The aim was to find the thickness of a film with (010) faces that brings the electron affinity of VTlO3 (Pbcm) to 4.256 eV, within 0.009 eV. The calculations used PBEsol in the unnamed code. No setting other than 5.5, 11, 16.4 and 21.9 Å is accessible to the calculations.

A first calculation at 5.5 Å yielded 4.015 eV.

Starting at the limit of the range, the first run gave too low a value. The remaining settings all lie on one side of it. Of these, 16.4 Å comes next. Its run gives 4.261 eV. This lies within the tolerance of the target value. No further runs are needed.